Search for a given maximum zone-centre phonon frequency without LO shift among crystals with the cubic Laves structure

Among 10 crystals with the cubic Laves structure, one is sought whose maximum zone-centre phonon frequency without LO shift equals 226.76 cm⁻¹, to within 4.00 cm⁻¹. Candidates are calculated one after another with r2SCAN, using VASP 6.6.1.

The table below gives the mean atomic mass, known in advance, for every candidate.

| candidate | mean atomic mass (u) |
|---|---|
| YIr2 | 157.78 |
| ZrW2 | 152.97 |
| CaPd2 | 84.31 |
| CdPd2 | 108.42 |
| YNi2 | 68.76 |
| SrRh2 | 97.81 |
| HfTa2 | 180.13 |
| ZrMo2 | 94.37 |
| ZrCr2 | 65.07 |
| BeCu2 | 45.37 |

Prior results for crystals with the cubic Laves structure suggest that the maximum zone-centre phonon frequency without LO shift is mostly lower where the mean atomic mass is higher, and the search makes use of this relation.

For ZrW2, the first candidate, the maximum zone-centre phonon frequency without LO shift is found to be 257.86 cm⁻¹. As the result is too high, HfTa2 is chosen next, its mean atomic mass of 180.13 u being higher. It produces 228.77 cm⁻¹. With this value the search is complete, as this crystal meets the requirement.